Aim: find the biaxial strain in the (001) plane at which the volume per atom of MgZrTa2O8 (Cm) reaches 13.405 Å³, within 0.030 Å³. Calculations with PBE in GPAW 26.7.0 answer this. Calculations can be done at 0, +1, +2 and +3 % and at no other setting.

First run at +3 %. Result: 13.579 Å³. The value so far is too high. Since stretching a crystal usually gives it more volume, the next setting is +2 %. It gives 13.387 Å³. The setting +2 % gives 13.387 Å³, which meets the target. The search used two runs.